# Selecting a crystal from crystals that contain aluminium by its shear modulus

The question in this part is which of 13 crystals that contain aluminium has a shear modulus of 40.16 GPa, within 2.00 GPa, where the shear modulus is calculated for one candidate at a time with SevenNet-l3i5 in SevenNet.

Earlier calculations provide the volume per atom of all the candidates, and these values are collected in the following table.

| candidate | structure | volume per atom (Å³) |
|---|---|---|
| MgZnAl4Se8 | F-43m | 22.3 |
| Mn2AlInCd2Cu2 | P4mm | 16.0 |
| YAlSi2O7 | C2 | 11.3 |
| Rb6AlInO6 | Cm | 21.9 |
| Ta4AlTe8 | F-43m | 27.5 |
| Sr2MnAlO6 | P4/mmm | 11.5 |
| AlTlCdTe4 | I-4 | 35.7 |
| TiNbAl2Co8 | P3m1 | 12.1 |
| Sc2AlInN4 | Cmmm | 11.1 |
| SrAl2GaAs | P3m1 | 24.1 |
| Ta3Al3N8 | Pm | 13.6 |
| Al2AsP | R3m | 22.0 |
| InAlN2 | P3m1 | 13.3 |

The choice of candidates was guided by earlier results for crystals that contain aluminium, which show that those with a larger volume per atom mostly have a lower shear modulus.

I started with MgZnAl4Se8, and its shear modulus comes out as 26.84 GPa. Because the last result is too low, Rb6AlInO6 was taken next, as its volume per atom of 21.9 Å³ is smaller, and the calculation gives 8.79 GPa. The value for Rb6AlInO6 moved away from the target instead of toward it, so the volume per atom is not the whole story, and further candidates were tried. Because the last result is too low, InAlN2 was taken next, as its volume per atom of 13.3 Å³ is smaller, and the calculation gives 69.21 GPa. A linear estimate from the last two results places the target near a volume per atom of 17.4 Å³. Among the candidates left, Mn2AlInCd2Cu2 is closest at 16.0 Å³, and its result is 25.89 GPa. A straight line through the last two results puts the target at a volume per atom of about 15.1 Å³. Of the remaining candidates, Ta3Al3N8 comes closest with 13.6 Å³, and it gives 41.53 GPa. That is within the tolerance, which identifies this crystal as the one being searched for.